Search among films with (110) faces for a target ionisation energy

The ionisation energy is calculated with rSCAN in VASP 6.6.1 for one candidate at a time, until one of 12 films with (110) faces gives 6.874 eV within 0.080 eV. All structures had been relaxed with PBE before the values were calculated. The band gap of each candidate is known from earlier calculations and is listed below.

```
candidate       crystal structure                     film  band gap (eV)
SiGe(110)             zinc blende         21.8 Å, H-capped           1.01
Ba2Te3(110)                I4_1md                    7.0 Å           0.91
LiBO2(110)                  I-42d                    6.0 Å           6.10
MgTe(110)             zinc blende                   16.1 Å           2.93
Al5Sb2As3(110)                  –  10 Å, Sb at the surface           0.53
AlAs(110)                       –  10 Å, As at the surface           1.11
InN(110)              zinc blende                   14.3 Å           0.41
PbS(110)                rock salt                   10.6 Å           0.25
Al5As3P2(110)                   –   10 Å, P at the surface           1.12
C(110)                    diamond         16.4 Å, H-capped           2.37
GaSb(110)             zinc blende                   13.2 Å           0.59
AgGaS2(110)                 I-42d                    8.2 Å           1.91
```

Earlier results for films with (110) faces show that those with a larger band gap mostly have a higher ionisation energy. This is used to guide the choice of candidates.

1. For Ba2Te3(110), the first candidate, the ionisation energy comes out as 4.360 eV.
2. Since the value is too low, LiBO2(110) is calculated next for its larger band gap of 6.10 eV. The result is 6.848 eV.

This crystal is therefore the one that was sought, and the search ends.